Which biaxial strain in the (0001) plane gives InGe2SbTe5 (P3m1) a volume per atom of 31.55 Å³? We accept results within 0.05 Å³. The calculations use the unnamed code with rVV10. Only a fixed set of settings can be used. These are -2.4, -1.2, 0, +1.2 and +2.4 %.

The first setting is 0 %. It gives 31.28 Å³. So far the result is too low. Because stretching a crystal usually gives it more volume, the next setting is +2.4 %. It gives 31.81 Å³. The linear estimate from the last two runs is about +1.2 %. The closest setting we can use is +1.2 %. There the result is 31.54 Å³. That is within the tolerance, so the search stops here.